For Ga2SbAs (P3m1), the share of As replaced by P is to be found at which the mean nearest-neighbour distance comes to 2.504 Å, with a tolerance of 0.004 Å. The runs are done with PBE in VASP. No settings other than 0, 33.3, 66.7 and 100 % are accessible for the runs.

The first run is made at 100 %, and 2.469 Å is obtained. Too low a value was returned by the first run, made at an extreme setting. This left settings on a single side, of which 33.3 % was taken next. It gave 2.503 Å. Since the tolerance is satisfied, the search stops at this point, after two runs.